We're looking among 9 films that contain gallium for one with an electron affinity of 3.990 eV, to within 0.050 eV. We work through them one by one, using PBEsol in ABINIT. Let's start from what we have: the band gap of every candidate, known from earlier calculations.

```
candidate           crystal structure                     film  band gap (eV)
Al5GaSeC3S2(10-10)                  –  10 Å, Ga at the surface            1.4
Al3GaP4(010)                       Cm                    9.6 Å            1.7
Ga3As2P(11-20)                   P3m1                    7.9 Å            1.0
ScGaO3(100)                      C2/m                   12.5 Å            3.6
Al3GaO6(0001)                       –   9 Å, Ga at the surface            3.9
Ga3InP4(010)                       Cm                    3.9 Å            1.8
AlGa5P6(010)                       Cm                   17.3 Å            0.9
GaAl3N4(010)                       Cm                    6.3 Å            2.5
Ga5SbP4(100)                    I-4m2                    7.9 Å            0.5
```

Here's a helpful pattern: among films that contain gallium, the band gap and the electron affinity tend to move in opposite directions. A larger band gap mostly means a smaller electron affinity. First up is Al3GaP4(010): 4.050 eV. Too high. Next is GaAl3N4(010), whose band gap is larger at 2.5 eV, and it gives 3.384 eV. A linear estimate from the last two runs points to a band gap of around 1.8 eV. So next is Ga3InP4(010), at 1.8 eV, and the result is 3.773 eV. So here's where we ended up after three runs. Going by the results and the rule we searched with, the crystal we want should have a band gap between 1.7 eV and 1.8 eV. None of the candidates we haven't tried falls in that window, though. The closest we got was Al3GaP4(010), at 4.050 eV.